## Searching crystals of space group R3m for a target longitudinal speed of sound

Which of 9 crystals of space group R3m has a longitudinal speed of sound of 5.396 km/s, within 0.100 km/s? We calculate the longitudinal speed of sound for one candidate at a time with SevenNet-l3i5 in SevenNet 0.13.0. For each candidate the mean nearest-neighbour distance is already known from previous calculations, as shown below.

```
candidate   mean nearest-neighbour distance (Å)
ZnHgTeSe                                  2.594
CaZrPd2Sn2                                2.733
Ga5BiSb4                                  2.684
HgSiSnO                                   2.262
Pt2Ru2SiGe                                2.461
BaSrTi2O6                                 2.058
SrHfO2F2                                  2.186
RuBiO3                                    2.079
Sc2Zn3O6                                  2.005
```

Within crystals of space group R3m, earlier results show that the longitudinal speed of sound is mostly lower when the mean nearest-neighbour distance is larger. Candidates are chosen with this in mind.

First we calculate Sc2Zn3O6: the longitudinal speed of sound is 6.747 km/s.

We need a lower value and therefore a larger mean nearest-neighbour distance. The next candidate, HgSiSnO (2.262 Å), yields 3.339 km/s.

The last two results, joined by a straight line, point to a mean nearest-neighbour distance near 2.107 Å. Running RuBiO3, whose mean nearest-neighbour distance of 2.079 Å is the nearest among those left, gives 4.076 km/s.

Since the value is below the target, the next choice is BaSrTi2O6, whose mean nearest-neighbour distance is smaller at 2.058 Å. The result is 5.461 km/s.

With this result the target of 5.396 km/s is met, and the search among the crystals is complete.